A target effective hole mass among crystals of space group P-3m1

Among 12 crystals of space group P-3m1, the aim is one with an effective hole mass of 0.209 mₑ, give or take 0.040 mₑ. The effective hole mass is calculated with PBEsol in VASP for one candidate after another. Each candidate's band gap has been calculated before, and the values are listed below.

| candidate | band gap (eV) |
|---|---|
| CaMg2S3 | 2.6 |
| Sr3SeS2 | 2.1 |
| Sr2ZrSnS6 | 0.5 |
| ZrHf2O6 | 3.5 |
| Cs2NaI3 | 3.6 |
| Hf2SeN2 | 0.5 |
| MgBe2N2 | 4.0 |
| Cs3As2Cl9 | 2.4 |
| HfTi2Pb3O9 | 2.0 |
| CaBe2As2 | 0.6 |
| Sr2MnGeO6 | 1.3 |
| MgPb2S3 | 0.3 |

Earlier results for crystals of space group P-3m1 show that those with a larger band gap mostly have a larger effective hole mass as well, which helps guide the choice.

The first candidate is ZrHf2O6, and its effective hole mass comes out as 0.705 mₑ.

Too high, then. Next is CaMg2S3, whose band gap of 2.6 eV is smaller, and it yields 0.502 mₑ.

The last two points suggest, along a straight line, a band gap near 1.3 eV. Among those left, Sr2MnGeO6 is closest at 1.3 eV, and its result is 2.779 mₑ.

The result for Sr2MnGeO6 moved away from the target, against the rule of thumb, so band gap is not all that counts. The search goes on. Since the value is above the target, MgPb2S3 follows, its band gap of 0.3 eV being smaller. It returns 0.224 mₑ.

This is the crystal the search was looking for, found after four runs.